**CoNiPt2 (P3m1): finding the biaxial strain in the (0001) plane that gives a chosen Fermi velocity**

At which biaxial strain in the (0001) plane does the Fermi velocity of CoNiPt2 (P3m1) come to 3.00 ×10⁵ m/s, within 0.02 ×10⁵ m/s? I answered this with PBEsol calculations in SIESTA. Runs can be done at -3, -1.5, 0, +1.5 and +3 % and at no other setting.

At -3 %, the first run gave 3.41 ×10⁵ m/s. The first run, made at the limit of the available settings, produced a value that was too high. All remaining candidates therefore lay on one side of it, and of these I took -1.5 %, which gave 3.32 ×10⁵ m/s.

The last two runs put the target at about +3.8 % on a straight line. At +3 %, the nearest available setting, I got 3.00 ×10⁵ m/s. Since this lies within the tolerance, no further runs were needed. The search took three runs in total.